# Searching single layers for a target in-plane Young's modulus

This search goes through 12 single layers looking for an in-plane Young's modulus of 62.3 N/m, within 3.0 N/m. We run PET-OMat-S in UPET on one candidate at a time. The table below collects the mean nearest-neighbour distance of each candidate, taken from earlier calculations.

| candidate | mean nearest-neighbour distance (Å) |
|---|---|
| CrTe2 | 2.706 |
| GeSn3C4 | 1.967 |
| GaIn5Te2Se3S | 2.614 |
| GeSe2 | 2.588 |
| PtS2 | 2.399 |
| ZnCl2 | 2.491 |
| GaInTe3 | 2.750 |
| V2TeSe3 | 2.539 |
| PtSe2 | 2.529 |
| Sb | 2.889 |
| ZrWSe4 | 2.590 |
| PtO2 | 2.050 |

We lean on earlier results for single layers, in which a larger mean nearest-neighbour distance mostly goes together with a lower in-plane Young's modulus.

We began with PtO2, whose in-plane Young's modulus comes out at 126.7 N/m. The result is above the target, so the next pick has a larger mean nearest-neighbour distance. That is ZrWSe4, with 2.590 Å, and it gives 63.5 N/m. This is the one we were looking for, found after two runs.